The task is to find the pressure at which Re (hcp) has a product of resistivity and mean free path of 5.72 ×10⁻¹⁶ Ω m², to within 0.01 ×10⁻¹⁶ Ω m². The product of resistivity and mean free path is calculated with PBEsol in the unnamed plane-wave code. Only the settings 0, 2.5, 5, 7.5 and 10 GPa are available for the runs, so the answer has to be one of these.

We start at 0 GPa. The result is 5.82 ×10⁻¹⁶ Ω m². Next comes 2.5 GPa, which gives 5.78 ×10⁻¹⁶ Ω m². It is chosen because the first run, made at the extreme setting, gave a value that was too high, so only settings on the opposite side are left to try. The direction was right, the step too short. A run at 5 GPa, further in the same direction, gives 5.75 ×10⁻¹⁶ Ω m². The linear estimate from the last two runs is about 7.5 GPa. The closest setting we can use is 7.5 GPa, and there the result is 5.72 ×10⁻¹⁶ Ω m². This meets the target of 5.72 ×10⁻¹⁶ Ω m² within the tolerance, and the search ends.